The biaxial strain in the (001) plane is sought at which the density of CoRuSi2 (P2_1) comes to 7.49 g/cm³, within 0.02 g/cm³. The density is calculated with MACE-MPA-0 in MACE 0.3.16. Runs can be made only at -3, -2, -1 and 0 %.

First run, at 0 %: 7.44 g/cm³.

Result so far: too low. Known relation: stretching a crystal usually lowers its density. Next setting accordingly: -1 %. Value: 7.52 g/cm³. Search ended without a match. Adjacent settings -1 % and 0 % bracket 7.49 g/cm³, yet neither is within the tolerance. The nearer result is that of -1 %, 7.52 g/cm³. By linear interpolation, the target would be reached at about -0.6 %.